### Selecting one of the silicon-doped crystals that contain nitrogen by its substitution energy

Calculations with PET-OMAD-S in UPET search 9 silicon-doped crystals that contain nitrogen for a substitution energy of -1.339 eV, within 0.200 eV. One candidate is calculated at a time. The distance to the site's neighbours of every candidate is known from earlier calculations. It is listed in the following table.

```
candidate	crystal structure	defect	mean distance to neighbours (Å)
B4PN3	Pmm2	Si-doped, cell of 32 atoms	1.915
ZrTiCN	R3m	Si-doped, cell of 28 atoms	2.416
Ga2InN3	I-4m2	Si-doped, +2% biaxial strain in the (001) plane, cell of 30 atoms	1.800
ScAlN2	C2/m	Si-doped, cell of 24 atoms	2.051
Al2Ga2AsPN2	P2	Si-doped, cell of 32 atoms	2.386
Zr8C3N5	Cm	Si-doped, cell of 48 atoms	2.457
Ga4InN5	R3m	Si-doped, cell of 30 atoms	1.805
Sc5InN6	C2/m	Si-doped, cell of 24 atoms	2.457
AlGa4P2N3	R3m	Si-doped, cell of 30 atoms	2.353
```

Earlier results for silicon-doped crystals that contain nitrogen suggest a rule. A larger distance to the site's neighbours mostly comes with a higher substitution energy. Candidates were chosen with this in mind. Si-doped ScAlN2 is calculated first. Its substitution energy comes out as 1.472 eV. This lies above the target. A smaller distance to the site's neighbours is needed. Si-doped Ga2InN3 has 1.800 Å and gives -1.382 eV. At -1.382 eV, Si-doped Ga2InN3 meets the target of -1.339 eV. This took two runs in all.